**Finding a crystal with a target effective electron mass among crystals of space group P-6m2**

We search 8 crystals of space group P-6m2 for an effective electron mass of 0.444 mₑ, allowing 0.010 mₑ. The effective electron mass of each candidate is computed separately with r2SCAN in VASP. Known values of the minimum direct gap, from earlier calculations, are as follows:

```
candidate  minimum direct gap (eV)
RbCdHCO3                       1.6
SrHf2PbO6                      3.2
LiAl2AgO4                      3.6
Mg4As2Se                       1.2
NaCa4AsO3                      1.4
CsCdHCO3                       1.2
La2HfN2O2                      1.8
KCdHCO3                        2.0
```

For crystals of space group P-6m2, earlier results link a larger minimum direct gap to a larger effective electron mass in most cases. Candidates are picked with this in mind.

1. The first candidate is Mg4As2Se, and its effective electron mass comes out as 0.165 mₑ.
2. Since the value is below the target, we turn to KCdHCO3, with a larger minimum direct gap of 2.0 eV. It returns 0.368 mₑ.
3. To raise the value, the next candidate has a larger minimum direct gap. This is SrHf2PbO6 at 3.2 eV, giving 0.511 mₑ.

Status: no match found. The rule guiding the search, together with the results so far, puts the required minimum direct gap between 2.0 eV and 3.2 eV. None of the candidates not yet computed lies there. Closest result: SrHf2PbO6, with 0.511 mₑ.